For Pd2Pt3 (R-3m), the share of Pd replaced by Li that gives a mean nearest-neighbour distance of 2.67 Å, within 0.01 Å, is sought with PET-OMat-S calculations in UPET 0.3.1. Available settings for runs: 0, 25, 50, 75 and 100 %, and none in between.

Run one: 100 %, with 2.62 Å. The first run used the extreme setting and gave a value that is too low, so only settings on one side remain. The next is 75 %, which gives 2.67 Å. This is within tolerance of the target, 2.67 Å, and the search ends after two runs.